# Matching a desired band gap within a set of crystals of three elements

The task is to find, among 13 crystals of three elements, a crystal whose band gap is 5.0 eV, allowing a deviation of 0.2 eV. We calculate the candidates one after another with GLLB-SC in GPAW. It should be mentioned that the crystal structures were taken from an earlier relaxation with PBEsol.

For every candidate the mean atomic mass is already known, as listed in the following table.

| candidate | structure | mean atomic mass (u) |
|---|---|---|
| Hf5GeN8 | Pm | 76.9 |
| In2CdSe4 | I-4 | 94.0 |
| Al2InAs3 | Imm2 | 65.6 |
| NaAgO | I4/mmm | 49.0 |
| SiGe2Sn | I-42d | 73.0 |
| Li8PtO6 | R-3 | 23.1 |
| Ge3SnSe8 | P-4 | 80.7 |
| ZrSi3O8 | Fmm2 | 25.3 |
| CaMgO2 | R-3m | 24.1 |
| MgZnO2 | R-3m | 30.4 |
| NaBiF6 | Fm-3m | 43.2 |
| Al2InN3 | P-3m1 | 35.1 |
| HfTi3O8 | P-4m2 | 37.5 |

For crystals of three elements, earlier results suggest a simple rule: where the mean atomic mass is higher, the band gap is mostly smaller. We let this rule guide the search.

1. To begin with, we calculate CaMgO2 and find a band gap of 8.0 eV.
2. The result exceeds the target. Following the rule of thumb, we move to a higher mean atomic mass and calculate NaAgO, whose mean atomic mass is 49.0 u. The result is 2.9 eV.
3. A straight line through the last two results places the target at a mean atomic mass of about 38.7 u. Of the remaining candidates, HfTi3O8 comes nearest, with 37.5 u, and it gives 4.2 eV.
4. From a straight line through the last two results we estimate a mean atomic mass of about 30.4 u. The best match among the remaining crystals is MgZnO2 (30.4 u), for which we find 4.9 eV.

This crystal meets the target within the tolerance, which concludes the search.